# Searching crystals of space group Cc that contain sulfur for a target band gap

This page records a search among 9 crystals of space group Cc that contain sulfur for a band gap of 1.06 eV (tolerance 0.10 eV). Calculations were done one by one with r2SCAN in VASP 6.6.1. Before these calculations, the structures had been relaxed with PBE. The table below lists the mean atomic mass of each candidate, which was already known.

| candidate | mean atomic mass (u) |
|---|---|
| SrLiB3S6 | 29.0 |
| BaSeS | 82.8 |
| BaLiB3S6 | 33.6 |
| GaAgSeS | 72.2 |
| GeSeS | 61.2 |
| Au2PbS3 | 116.2 |
| KFeSeS | 51.5 |
| Cd3Se2S | 87.9 |
| InHgAsS3 | 81.1 |

Earlier results for crystals of space group Cc that contain sulfur show that those with a higher mean atomic mass mostly have a smaller band gap. I used this to guide the choice.

First candidate: BaSeS, with 1.38 eV.

Above the target, so I went to a higher mean atomic mass. Cd3Se2S (87.9 u) gives 1.09 eV.

This crystal fits the target within the tolerance, and I stopped the search after two runs.